## Finding the biaxial strain in the (001) plane that gives SrLi2GeS4 (I-42m) a chosen in-plane stress

Our goal: tune the biaxial strain in the (001) plane until the in-plane stress of SrLi2GeS4 (I-42m) comes to 1.47 GPa, to within 0.20 GPa. Each run is an LDA calculation done in VASP. Keep in mind that runs are possible only at -1.6, -0.8, +0.8 and +1.6 %, and at no other setting.

Starting at -1.6 %, we get -1.61 GPa. The result is too low. It helps to recall that more stretching needs more tensile stress. Following that, we try +0.8 %, which gives 0.77 GPa. Putting a straight line through the last two results puts the target at roughly +1.51 %. The closest setting is +1.6 %, and there we get 1.50 GPa. Close enough, so no further runs are needed.

To keep track, this is the full list of runs, in the order they were done.

| strain (%) | in-plane stress (GPa) |
|---|---|
| -1.6 | -1.61 |
| 0.8 | 0.77 |
| 1.6 | 1.50 |